We searched for the biaxial strain in its plane that brought the band gap of GeBi2Te4 (single layer) to 0.461 eV, to within 0.020 eV, using PBEsol calculations in the unnamed code. Only a fixed set of settings was available for the simulations: -1.6, -0.8, 0, +0.8 and +1.6 %.

A first calculation at -1.6 % yielded 0.536 eV. The first run had used the setting at one end of the range, and its value came out too high. That left only settings on one side, so the next run used -0.8 %, which gave 0.460 eV. The value was within the tolerance of the target, which ended the search after two runs.